A search through crystals of the NiAs type for a given Fermi velocity

Which of 14 crystals of the NiAs type has a Fermi velocity of 2.106 ×10⁵ m/s, within 0.300 ×10⁵ m/s? We calculate the Fermi velocity for one candidate at a time. Each run uses r2SCAN in VASP. Structure relaxation was done separately, with PBE. Each candidate comes with a known mean atomic mass. Here are the values.

```
candidate  mean atomic mass (u)
FeO                       35.92
PtSb                     158.42
NiBi                     133.84
NiTe                      93.15
NiSb                      90.23
CrSb                      86.88
PdSb                     114.09
WN                        98.92
LaY                      113.91
PtBi                     202.03
GeSb                      97.19
MoN                       54.98
GaBi                     139.35
VP                        40.96
```

Earlier results for crystals of the NiAs type show a trend. Those with a higher mean atomic mass mostly have a higher Fermi velocity. We use this to choose the next candidate. We begin with PtBi, which gives 9.196 ×10⁵ m/s. Too high. We move to a lower mean atomic mass and choose CrSb (86.88 u). The result is 5.025 ×10⁵ m/s. The result is above the target. The next candidate should have a lower mean atomic mass. We take FeO, whose mean atomic mass is 35.92 u. It gives 2.047 ×10⁵ m/s. This crystal meets the tolerance. The search ends after three runs.